A refractive index of 2.9, within 0.1, is the target for a search among 11 crystals of space group R-3m. The calculations use PBE in VASP, one candidate after another. Each candidate's minimum direct gap, as found in earlier calculations, appears in the table below.

| candidate | minimum direct gap (eV) |
|---|---|
| CaCdF4 | 4.581 |
| SrMgS2 | 3.011 |
| SrMgBr4 | 3.130 |
| Sr2NCl | 1.940 |
| Ca3ZnO4 | 3.086 |
| KSbS2 | 1.403 |
| Na2Sn2O3 | 1.546 |
| CsLi6BiO6 | 1.483 |
| NaLiCl2 | 5.449 |
| SrMgCl4 | 4.311 |
| KBiS2 | 1.772 |

For crystals of space group R-3m, earlier results link a larger minimum direct gap to a lower refractive index in most cases. The choice of the next candidate follows this trend.

1. The calculation for CaCdF4 comes first and yields 1.6.
2. To raise the result, a crystal with a smaller minimum direct gap is taken: KSbS2 (1.403 eV). Its result is 2.9.

The result lies within the tolerance, so this crystal is the one sought. The search took two runs.